Which of 11 crystals that contain gallium has an elastic constant C12 of 71.2 GPa, to within 2.0 GPa? To answer this, candidates are calculated one after another with PET-MAD-S 1.6 in UPET.

For each candidate, the mean nearest-neighbour distance is available from earlier calculations. The values are as follows.

```json
[
  {"candidate": "Al2GaInBP5", "structure": "R3m", "mean nearest-neighbour distance (Å)": 2.2730},
  {"candidate": "LuGaIn2O6", "structure": "R3", "mean nearest-neighbour distance (Å)": 2.0505},
  {"candidate": "Ga2PN", "structure": "P3m1", "mean nearest-neighbour distance (Å)": 2.0663},
  {"candidate": "Ga2In2As3F3", "structure": "R3", "mean nearest-neighbour distance (Å)": 2.2861},
  {"candidate": "Ga7As6P", "structure": "R3", "mean nearest-neighbour distance (Å)": 2.4240},
  {"candidate": "Al2Ga2B3As7", "structure": "I-4m2", "mean nearest-neighbour distance (Å)": 2.2543},
  {"candidate": "AlGaIn2Sb4", "structure": "P3m1", "mean nearest-neighbour distance (Å)": 2.7232},
  {"candidate": "Al2GaP3", "structure": "I-4m2", "mean nearest-neighbour distance (Å)": 2.3666},
  {"candidate": "AlGa2As2N", "structure": "I-4m2", "mean nearest-neighbour distance (Å)": 2.2468},
  {"candidate": "LiGaS2", "structure": "I-42d", "mean nearest-neighbour distance (Å)": 2.3207},
  {"candidate": "GaInP2", "structure": "P-4m2", "mean nearest-neighbour distance (Å)": 2.4245}
]
```

Among crystals that contain gallium, a larger mean nearest-neighbour distance has in earlier results mostly gone with a lower elastic constant C12, and the selection is guided accordingly.

LuGaIn2O6 is calculated first. Its elastic constant C12 is 160.2 GPa. The value is above the target. A larger mean nearest-neighbour distance is therefore sought, and GaInP2 (2.4245 Å) is calculated next, giving 27.1 GPa. According to a linear estimate based on the last two results, the target corresponds to a mean nearest-neighbour distance of about 2.3006 Å. Ga2In2As3F3, at 2.2861 Å, is the closest candidate remaining and gives 40.6 GPa. The value is below the target. A smaller mean nearest-neighbour distance is therefore sought, and AlGa2As2N (2.2468 Å) is calculated next, giving 39.1 GPa. Against the expected tendency, AlGa2As2N gives a value further from the target. This shows that the mean nearest-neighbour distance alone does not determine the outcome, and the search proceeds. Since the result is too low, the search moves to a smaller mean nearest-neighbour distance. The candidate Ga2PN, whose mean nearest-neighbour distance is 2.0663 Å, gives 72.3 GPa. This result matches the target within the tolerance, so the crystal is the one being looked for. The search required five runs.